The aim is to find the pressure that gives MgCo6Si3Ge3 (P-6m2) a density of 7.02 g/cm³, within 0.01 g/cm³. This is worked out with a series of calculations using PBE in GPAW. Runs are possible at 0, 1.5, 3 and 6 GPa, and at no other settings.

A first calculation at 0 GPa yields 6.91 g/cm³. The value so far is too low. Since pressure raises the density, the next setting to try is 3 GPa, which gives 7.02 g/cm³. This is close enough to the target of 7.02 g/cm³, and the search stops.